A crystal with a wanted maximum zone-centre phonon frequency without LO shift among crystals of three elements

Problem: which of 11 crystals of three elements has a maximum zone-centre phonon frequency without LO shift of 471 cm⁻¹, within 20 cm⁻¹? The maximum zone-centre phonon frequency without LO shift is calculated for one candidate at a time with PBE in CP2K. Before starting, we collect the mean nearest-neighbour distance of each candidate from earlier calculations in a table.

```
candidate          mean nearest-neighbour distance (Å)
ScNbC2 (P4/mmm)                                 2.2470
ZnSiN2 (R3m)                                    1.7914
NbMoN2 (P-6m2)                                  2.2028
PbTiO3 (R3m)                                    2.0033
Ba3Sc2S6 (I4/mmm)                               2.6672
Ta2SiGe (Pmm2)                                  2.6927
HfMoS5 (I4mm)                                   2.2923
LaTaO4 (P-4m2)                                  2.1617
AlInO3 (P6_3/mmc)                               1.9605
Hf3InN4 (Pm-3m)                                 2.2965
Ti2SiGe (Pmmm)                                  2.6335
```

Earlier results for crystals of three elements show that those with a larger mean nearest-neighbour distance mostly have a lower maximum zone-centre phonon frequency without LO shift. This guides the choice of the next candidate.

To start, we take ScNbC2, which gives 604 cm⁻¹. Too high, then. Next is Hf3InN4, whose mean nearest-neighbour distance of 2.2965 Å is larger, and it yields 473 cm⁻¹. This is the crystal we were looking for, so the search ends.